In this exercise, we look for the biaxial strain in the (0001) plane at which EuAg5 (P6/mmm) has a density of 8.800 g/cm³, to within 0.010 g/cm³. The calculations use PET-OMat-S in UPET. In this exercise, calculations are limited to -1, -0.5, 0, +0.5 and +1 %.

At 0 %, the first calculation gives 8.745 g/cm³.

We move to -1 %, since the value so far is too low and stretching a crystal usually lowers its density. This run gives 8.848 g/cm³.

From a straight line through the last two points, the target should lie near -0.53 %. The closest setting we can use is -0.5 %, and there the result is 8.796 g/cm³.

We are within the tolerance now, so the search stops here after three runs.